Search over biaxial strain in the (001) plane for a specified mean nearest-neighbour distance of ZrNbCN (P4/mmm)

The task is to find the biaxial strain in the (001) plane at which the mean nearest-neighbour distance of ZrNbCN (P4/mmm) reaches 2.235 Å, to within 0.001 Å. Calculations with PBEsol in Quantum ESPRESSO 7.5 are used to answer it. Runs are limited to -0.5, 0, +0.5 and +1 %, and no intermediate settings are available.

Starting at 0 %, the value obtained is 2.239 Å. The result exceeds the target, but one run cannot show the trend. A second run at +1 % gives 2.232 Å. On a linear estimate the target lies at roughly +0.57 %, so the next run was at +0.5 %. It gives 2.236 Å. This meets the target of 2.235 Å within tolerance. The search is complete after three runs.